ZnTe (wurtzite), ionisation energy. Want 5.15 eV, within 0.01 eV. Will scan thickness of a film with (10-10) faces. PBEsol calculations in GPAW 26.7.0. We can compute at 3.7, 7.4, 11.1 and 14.8 Å and at no other settings.

Started at 11.1 Å. Result: 5.18 eV. Too high. One run does not show which way to go. Second run at 7.4 Å: 5.22 eV.

Last step made it worse. Reversed to 14.8 Å. Value: 5.15 eV. Target met. 14.8 Å gives 5.15 eV. Total: three runs.